Among 9 films with (100) faces, one with a surface energy of 0.450 J/m² within 0.060 J/m² is sought. Candidates are calculated one after another using PET-MAD-S 1.6 in UPET. Each candidate's mean nearest-neighbour distance has been determined in earlier calculations. The values are as follows.

```
candidate,crystal structure,film,mean nearest-neighbour distance (Å)
ZrTi5N6(100),C2/m,6.4 Å,2.10
NaZnSb(100),P4/nmm,4.4 Å,2.77
TiNbSi4(100),Pmma,5.4 Å,2.48
Al3Cu2Ir(100),Cmmm,6.3 Å,2.53
CsLaCdN2(100),Cmc2_1,5.6 Å,2.39
SiGeO4(100),P2_1,8.8 Å,1.62
TiTaS2(100),Imm2,9.8 Å,2.46
Zr4TiC5(100),C2/m,9.5 Å,2.17
Sn(100),Imma,8.6 Å,3.01
```

Earlier results for films with (100) faces show that those with a larger mean nearest-neighbour distance mostly have a lower surface energy. This trend guides the choice of candidates.

For the first candidate, SiGeO4(100), the calculation gives 1.357 J/m².

A result above the target calls for a crystal with a larger mean nearest-neighbour distance. The next candidate, ZrTi5N6(100) (2.10 Å), gives 1.622 J/m².

Contrary to the guide, the result for ZrTi5N6(100) lies further from the target. The mean nearest-neighbour distance alone does not decide the outcome, so the search proceeds. Since the result is too high, TiNbSi4(100) is chosen next for its larger mean nearest-neighbour distance (2.48 Å). Its calculation yields 1.892 J/m².

The result for TiNbSi4(100) moved away from the target, contrary to the rule of thumb, so the mean nearest-neighbour distance does not determine the outcome alone. The search continues. As the result exceeds the target, the next candidate has a larger mean nearest-neighbour distance. This is NaZnSb(100), at 2.77 Å, which gives 0.426 J/m².

This crystal is therefore the one sought, and the search ends.